# Crystals of space group R-3m that contain oxygen: identification of a crystal with a specified density

One candidate at a time, PBE calculations in CP2K are used to find which of 11 crystals of space group R-3m that contain oxygen reaches a density of 4.6 g/cm³, to within 0.4 g/cm³. Candidates and their mean atomic masses, known in advance:

```
candidate,mean atomic mass (u)
Ca3P2O8,23.9
NaLaO2,48.5
Hf5CO4,96.8
K2Sn2O3,51.9
Zr2CO,52.6
NaMoO2,37.7
NaInO2,42.5
CuRhO2,49.6
LiCoO2,24.5
Hf2CO,96.2
Ti2CO,30.9
```

Earlier results for crystals of space group R-3m that contain oxygen show that those with a higher mean atomic mass mostly have a higher density. This trend, which holds for crystals of space group R-3m that contain oxygen, was used to guide the choice.

The search begins with CuRhO2, which gives 6.7 g/cm³.

The value exceeds the target. A lower mean atomic mass is chosen, that of Ti2CO (30.9 u), giving 5.1 g/cm³.

The target corresponds, by a straight line through the two latest results, to a mean atomic mass of about 25.1 u. LiCoO2 is closest at 24.5 u. It gives 4.9 g/cm³.

The crystal sought is therefore this one. No further candidates were examined.